Which of the crystals with the spinel structure has the wanted shear modulus

Question: which of the 13 crystals with the spinel structure reaches a shear modulus of 34.37 GPa, within 2.00 GPa? It is answered by calculating one candidate at a time with PBE in VASP 6.6.1. For each candidate, earlier calculations provide the volume per atom:

```json
[
  {"candidate": "CdAl2O4", "volume per atom (Å³)": 10.9},
  {"candidate": "HgAl2Se4", "volume per atom (Å³)": 23.8},
  {"candidate": "In2CdSe4", "volume per atom (Å³)": 27.7},
  {"candidate": "Lu2HgS4", "volume per atom (Å³)": 24.7},
  {"candidate": "MgGa2O4", "volume per atom (Å³)": 10.8},
  {"candidate": "Cd2SnO4", "volume per atom (Å³)": 14.5},
  {"candidate": "ZnIn2O4", "volume per atom (Å³)": 13.3},
  {"candidate": "Li2CdCl4", "volume per atom (Å³)": 22.3},
  {"candidate": "Sc2CdO4", "volume per atom (Å³)": 13.4},
  {"candidate": "Cr2CdSe4", "volume per atom (Å³)": 22.9},
  {"candidate": "ZnGa2O4", "volume per atom (Å³)": 10.8},
  {"candidate": "Lu2CdS4", "volume per atom (Å³)": 24.5},
  {"candidate": "Al2CdSe4", "volume per atom (Å³)": 23.5}
]
```

Guide for the choice: in earlier results for crystals with the spinel structure, the shear modulus is mostly lower where the volume per atom is larger. The search begins with Sc2CdO4, which gives 56.63 GPa. That is too high, so a crystal with a larger volume per atom comes next: Li2CdCl4, with a volume per atom of 22.3 Å³. It gives 10.23 GPa. That is too low, so a crystal with a smaller volume per atom comes next: Cd2SnO4, with a volume per atom of 14.5 Å³. It gives 35.41 GPa. This is the crystal that was looked for, so the search ends here.